The task is to pick out, among 9 crystals that contain tellurium, one with a bulk modulus of 158.65 GPa, within 2.00 GPa. Each candidate is calculated in turn with MACE-MPA-0 in MACE 0.3.16.

Earlier calculations already provide the mean nearest-neighbour distance of each candidate, listed in the table below.

| candidate | mean nearest-neighbour distance (Å) |
|---|---|
| AgInTe2 (P-4m2) | 2.8197 |
| Cd3TeSeS (Imm2) | 2.6798 |
| In2Ag2Te3Se (Fmm2) | 2.7264 |
| AgInTe2 (R3m) | 2.7994 |
| Sc2TeO2 (I4/mmm) | 2.3315 |
| Ge4TeSeS2 (C2/m) | 2.7279 |
| MoTe2O9 (P-3m1) | 1.9135 |
| Mg4TeSe3 (P-43m) | 2.6350 |
| Li3TaTe2Se2 (F-43m) | 2.5696 |

Earlier results for crystals that contain tellurium offer a useful guide: among them, a larger mean nearest-neighbour distance mostly goes with a lower bulk modulus. That pattern shapes the choice of which candidate to try. The search starts with Ge4TeSeS2, which gives 58.78 GPa. The result falls short, which calls for a crystal with a smaller mean nearest-neighbour distance. The choice falls on Sc2TeO2, at 2.3315 Å, and the calculation gives 83.18 GPa. That is too low, so the next candidate should have a smaller mean nearest-neighbour distance: MoTe2O9, with 1.9135 Å. It gives 159.32 GPa. That is within the tolerance, so this crystal is the one the search was looking for, found after three runs.